At which pressure does the minimum direct gap of W3MoSe3S5 (Pm) come to 1.120 eV, within 0.010 eV? The question is addressed by calculations with rev-vdW-DF2, carried out in VASP 6.6.1. Because the runs were restricted to 0, 2, 4, 6 and 8 GPa, intermediate settings are not considered here.

The search begins at 0 GPa, where the result is 1.310 eV. Because the opening run at the extreme end of the range already produced a value above the target, the search could move in one direction only. At 4 GPa the result was 1.177 eV.

From a straight line through the latest two points, the target is expected at about 5.7 GPa. The next run therefore uses 6 GPa, the closest available setting, and yields 1.126 eV. This meets the target: at 6 GPa the value is 1.126 eV, close enough to 1.120 eV, after three runs in total.